I looked for the biaxial strain in the (0001) plane that brings the mean nearest-neighbour distance of AlMoGe (P3_212) to 2.6470 Å, within 0.0030 Å, using CHGNet 0.3.0 in the chgnet package. The calculations can only be done at -1.2, 0, +1.2 and +2.4 %. Any answer has to come from that set.

Starting at −1.2 %, the result is 2.6724 Å.
That first value was too high, and because it came from the setting at the edge of the range, there's just one direction left to try. 0 % came next and gave 2.6463 Å.
That's within the tolerance, so the search is done.